## Finding a target formation energy in crystals of space group C2/m

We search 12 crystals of space group C2/m for one with a formation energy of -2.6117 eV/atom, within 0.0900 eV/atom. Each candidate is calculated separately with r2SCAN+D3(BJ) in the unnamed code.

For each candidate, the mean nearest-neighbour distance is known from earlier calculations:

| candidate | mean nearest-neighbour distance (Å) |
|---|---|
| InS | 2.546 |
| InSbS | 2.625 |
| Ba3MoO6 | 2.140 |
| ZnCdCl4 | 2.497 |
| Bi2IBr | 2.995 |
| KZr2BiO6 | 2.094 |
| Pt3Te4Se2 | 2.602 |
| Na2Al3AgO6 | 2.036 |
| Bi2TeSe2 | 2.926 |
| CuCl2 | 2.277 |
| Ga2S5 | 2.269 |
| PaBr3O | 2.526 |

We use a trend from earlier results for crystals of space group C2/m: where the mean nearest-neighbour distance is larger, the formation energy is mostly higher.

The first candidate is Bi2TeSe2. Its formation energy comes out as -0.3894 eV/atom. This is too high, so we pick a crystal with a smaller mean nearest-neighbour distance: CuCl2, at 2.277 Å. It gives -0.7641 eV/atom. Above target. Na2Al3AgO6 has a smaller mean nearest-neighbour distance, 2.036 Å, and gives -2.5689 eV/atom. This crystal fits, and the search is done after three runs.